## Selection of a crystal from crystals of space group P-6m2 for a set density

The question addressed was which of 11 crystals of space group P-6m2 would have a density of 10.6 g/cm³ with a tolerance of 0.3 g/cm³. Calculations with PBEsol in VASP were performed on one candidate at a time. The mean atomic mass of each candidate was already known and is listed in the following table.

| candidate | mean atomic mass (u) |
|---|---|
| LaMgGa | 77.65 |
| CaYGeH | 50.66 |
| Sr2Au2AsP | 112.51 |
| Sc2TlP3 | 64.54 |
| Zn3Pt | 97.81 |
| Mg6InCd | 46.63 |
| KSrCO3F | 29.39 |
| GaIr2Bi | 165.79 |
| Sc4ZnPb | 75.40 |
| Na6SeC | 28.62 |
| InTl3C3 | 109.14 |

Earlier results for crystals of space group P-6m2 showed that those with a higher mean atomic mass mostly had a higher density, and this guided the choice of candidates. The first candidate was Mg6InCd, whose density came out as 3.6 g/cm³. Being too low, the result led to the choice of Sr2Au2AsP, a crystal with a higher mean atomic mass of 112.51 u, which yielded 8.0 g/cm³. By a linear estimate from the two latest results, the target corresponds to a mean atomic mass of about 151.44 u. The closest remaining candidate, GaIr2Bi at 165.79 u, yielded 14.7 g/cm³. The search ended without a match. The results so far, together with the rule that guided the search, placed the mean atomic mass of the wanted crystal between 112.51 u and 165.79 u, but none of the untried candidates had a mean atomic mass in that range. The closest result was that of Sr2Au2AsP, at 8.0 g/cm³.